There are 12 crystals of space group P2_1/c to choose from. The target is a mean nearest-neighbour distance of 1.7847 Å, with a tolerance of 0.0400 Å. The candidates are calculated one after another with PET-OMAD-S+D3(BJ) in UPET 0.3.1. The table below shows the known mean atomic mass of each candidate.

```
candidate  mean atomic mass (u)
SnSiO4                     35.1
La2MgTiO6                  44.6
ZrO2                       41.1
YScAl2O6                   28.4
H2C4SN                     12.0
NaBH4O4                    10.2
HC2                         8.3
SiGeO4                     27.5
H3CF                        6.8
CuP2                       41.8
HfO2                       70.2
ZnGeN2                     41.5
```

The choice of candidate follows earlier results. For crystals of space group P2_1/c, the mean atomic mass and the mean nearest-neighbour distance mostly rise together.

I started with HC2. The calculation gives 1.2031 Å. Since the value is too low, the search moves to a higher mean atomic mass. The next candidate is SnSiO4, with 35.1 u. It gives 1.8134 Å. The target of 1.7847 Å is met within the tolerance. The search over crystals took two runs.